Using MACE 0.3.16 with MACE-MPA-0, I determine at which pressure the lattice parameter c of CoPt3Si3Ge (Pm) is 6.030 Å, to within 0.003 Å. The set of settings I can compute is fixed to 0, 2, 4 and 8 GPa, and no other setting can be checked.

At 8 GPa, the first calculation yields 5.980 Å. So far the value is too low. It is known that pressure usually shortens the lattice parameters. I therefore choose 4 GPa as the next setting and obtain 6.012 Å. Drawing a straight line through the last two runs puts the target at roughly 1.7 GPa. I take 2 GPa, the nearest available, and get 6.030 Å. With this the target is met, and I close the search after three runs.